### The biaxial strain in the (111) plane at which BaF2 (fluorite) reaches a chosen minimum direct gap

The task was to determine the biaxial strain in the (111) plane that brings the minimum direct gap of BaF2 (fluorite) to 6.869 eV within 0.006 eV. I used PBEsol in GPAW 26.7.0 for this. Please keep in mind that the runs are restricted to -3, -2, -1 and 0 %.

The calculation at 0 %, the first of the series, gave 6.821 eV. −1 % was tried next, because the first run, made at the end of the range of settings, gave a value that was too low and left candidates on one side only. It gave 6.865 eV. As this is within the tolerance, no further runs were needed. The search took two runs in total.